From a pool of 12 films that contain nitrogen, one candidate at a time is calculated with HSEsol in the unnamed plane-wave code, with the goal of finding an electron affinity of 1.638 eV to within 0.100 eV. The calculations employ structures relaxed in advance with PBEsol.

Previously computed values of the band gap are collected for all candidates in the following table.

```
candidate	crystal structure	film	band gap (eV)
NaLi2Sc3N3Cl3(010)	Cm	10.0 Å	3.46
YSc2N3(001)	Immm	9.8 Å	0.99
InN(10-10)	wurtzite	15.3 Å	0.81
Ga4Sb2AsN(11-20)	–	8 Å, N at the surface	0.65
YSc2InN4(100)	I-4m2	11.6 Å	1.93
Sc4InN5(100)	C2/m	18.4 Å	0.49
InAlN2(11-20)	R-3m	6.2 Å	0.36
YScN2(010)	C2/m	6.6 Å	1.90
Sc3AlN4(010)	C2/m	7.7 Å	1.61
YSc2In2N5(100)	C2/m	18.7 Å	0.25
Al2GaInN4(100)	I-4	9.1 Å	1.14
SiGeN2O(100)	P2_1	14.4 Å	4.48
```

The choice of candidates is guided by the observation, from earlier results for films that contain nitrogen, that a larger band gap tends to coincide with a smaller electron affinity. The first candidate, Sc4InN5(100), gives an electron affinity of 3.194 eV. The result is above the target, so YScN2(010), with a larger band gap of 1.90 eV, is calculated next and gives 1.621 eV. As this matches the target within the tolerance, the crystal sought has been found and the search terminates.